### Which biaxial strain in the (001) plane gives AlGa3Sb4 (Cm) the mean nearest-neighbour distance we want?

I want the mean nearest-neighbour distance of AlGa3Sb4 (Cm) to come to 2.664 Å, within 0.002 Å, and I search for the biaxial strain in the (001) plane that achieves this with PBEsol calculations in VASP 6.6.1. Keep in mind that the calculations cover just -1.2, 0, +1.2 and +2.4 %. Values in between were not computed.

The first calculation is at −1.2 %. It gives 2.633 Å.

The current result is too low. I use the fact that stretching a crystal usually moves its atoms apart to choose the side, and run 0 %. The result is 2.649 Å.

The linear estimate from the last two runs is about +1.1 %. I use +1.2 %, the nearest available setting, which gives 2.658 Å.

Drawing a straight line through the last two results, I expect the target near +2.0 %. I run the closest available setting, +2.4 %, and get 2.667 Å.

The search ends without a match. The target of 2.664 Å lies between the results for +1.2 % and +2.4 %, which are neighbours, yet both miss the tolerance. I report +2.4 % as the closest, with 2.667 Å. Interpolating linearly between the two gives about +2.0 %.

The following table gathers the runs described above, listed in the order I ran them.

```
strain (%)  mean nearest-neighbour distance (Å)
−1.2                                      2.633
0                                         2.649
1.2                                       2.658
2.4                                       2.667
```